A screen of films that contain bismuth for a target band gap

The question is which of 9 films that contain bismuth has a band gap of 2.5 eV, within 0.1 eV. The band gap is calculated for one candidate at a time with PBEsol in Quantum ESPRESSO. The mean nearest-neighbour distance of every candidate is known from earlier calculations. It is listed below.

| candidate | crystal structure | film | mean nearest-neighbour distance (Å) |
|---|---|---|---|
| Na2TiBiS4(11-20) | – | 8 Å, Ti at the surface | 2.489 |
| BiSb(0001) | – | 8 Å, Sb at the surface | 3.022 |
| SrMg2Bi2(11-20) | P-3m1 | 9.6 Å | 2.981 |
| PbBi(001) | rock salt | 6.4 Å | 3.059 |
| Bi2O3(010) | P2_1/c | 4.0 Å | 2.104 |
| CaBi2(001) | Cmcm | 4.5 Å | 3.066 |
| BiS2(001) | C2/m | 22.0 Å | 2.444 |
| Na3Bi(0001) | P6_3/mmc | 19.2 Å | 3.153 |
| LiBiO3(11-20) | R-3c | 10.8 Å | 1.953 |

For films that contain bismuth, the mean nearest-neighbour distance and the band gap tend to move in opposite directions. A larger mean nearest-neighbour distance usually means a smaller band gap. The search uses this pattern.

First, BiSb(0001) is calculated. It gives 0.0 eV. The target is higher. Hence Bi2O3(010) is tried, whose mean nearest-neighbour distance is smaller at 2.104 Å. Its value is 3.1 eV. The value is too high. The search moves to a larger mean nearest-neighbour distance. For BiS2(001), with 2.444 Å, the result is 1.0 eV. No match was found. For the wanted crystal, the mean nearest-neighbour distance should lie between 2.104 Å and 2.444 Å. This follows from the results so far and from the rule that guided the search. No candidate left untried falls between these values. The result nearest to this range was that of Bi2O3(010), at 3.1 eV.